### Search among crystals of two elements for a given Young's modulus

One candidate at a time, PBE calculations in CP2K 2026.2 are used to find which of 11 crystals of two elements reaches a Young's modulus of 78.5 GPa, to within 7.0 GPa.

Earlier calculations give the volume per atom of all candidates. They are collected in the following table.

```
candidate           volume per atom (Å³)
ReGe2 (I4/mmm)                     15.36
TaHg3 (Cu3Au type)                 20.47
MoSi2 (I4/mmm)                     13.60
InAs (wurtzite)                    29.84
SrTe2 (Pa-3)                       41.32
SiGe (Cm)                          22.05
InP (wurtzite)                     26.64
CeO2 (fluorite)                    13.70
InSb (wurtzite)                    36.84
VRu (CsCl type)                    13.65
ScSe (rock salt)                   20.56
```

Previous results show that, for crystals of two elements, the volumes per atom and Young's moduli mostly move in opposite directions: a larger volume per atom goes with a lower Young's modulus. The choice was made accordingly.

Starting with SrTe2, a Young's modulus of 24.9 GPa is obtained.

To raise the value, InAs is calculated (volume per atom 29.84 Å³, smaller): 62.4 GPa.

Linear estimate: volume per atom about 24.91 Å³. The closest remaining candidate is InP, at 26.64 Å³. Result: 78.2 GPa.

With this result the search ends, since this crystal is the one being looked for.